The question considered is which share of Sr replaced by Ba brings the lattice parameter a of Sr2NbAlO6 (P4/mmm) to 3.9931 Å, with a tolerance of 0.0040 Å. It is answered by r2SCAN calculations in VASP. Results exist for the settings 0, 25, 50, 75 and 100 % only. Intermediate settings were not computed.

The run at 25 %, the first of the series, gives 3.9532 Å. The value is lower than required. A second run, at 0 %, is needed to see which way it changes, and it gives 3.9319 Å. A linear estimate from the last two results places the target near 72 %. The closest setting, 75 %, gives 3.9927 Å. As the result falls within the tolerance, the search is complete.

The runs described above are listed in the table below in the order in which they were carried out.

| share replaced (%) | a (Å) |
|---|---|
| 25 | 3.9532 |
| 0 | 3.9319 |
| 75 | 3.9927 |